The question is which thickness of a film with (11-20) faces brings the net spin moment per atom of CoAg (R-3m) to 0.900 μB, within 0.004 μB. Calculations with PBEsol in GPAW 26.7.0 answer it. The set of possible settings is limited to 4, 5.3, 6.7 and 8 Å.

First setting: 4 Å. Result: 0.930 μB.

The first setting lay at the edge of the range. The resulting value was too high. The search could only continue in one direction. It continued with 5.3 Å. The value there is 0.899 μB.

This is close enough to 0.900 μB. The search is complete.